Adjusting the share of Ca replaced by Zn to reach a target density in Ca3BN3 (P4/mmm)

We look for the share of Ca replaced by Zn at which Ca3BN3 (P4/mmm) has a density of 3.870 g/cm³. A result within 0.100 g/cm³ of this counts as a match. All runs use PBE in VASP 6.6.1. The settings available to us are limited to 0, 33.3, 50, 83.3 and 100 %, so the search has to stay within these values.

To start, we run the calculation at 33.3 %. It gives 3.440 g/cm³. This is too low. From one run alone we cannot tell which way to move, so a second run is made at 83.3 %. It gives 4.867 g/cm³.

If we draw a straight line through the last two results, it meets the target at roughly 48 %. We take the closest available setting, 50 %, and get 3.837 g/cm³. This is close enough to the target of 3.870 g/cm³, so the search ends after three runs.